Setting the in-plane stress of Al2S3 (R-3c) through the choice of biaxial strain in the (0001) plane

At which biaxial strain in the (0001) plane does the in-plane stress of Al2S3 (R-3c) come to −3.3 GPa, within 0.7 GPa? This is determined with PBEsol in GPAW. Computations were restricted to -3, -1.5, +1.5 and +3 %.

The calculation at +1.5 % comes first and gives 3.1 GPa. As more stretching needs more tensile stress and the result so far is too high, the search moves to −1.5 %, giving −3.4 GPa. The target of −3.3 GPa is thus met within tolerance, after two runs. Between the runs, interpolation gives about −1.45 % for exactly −3.3 GPa.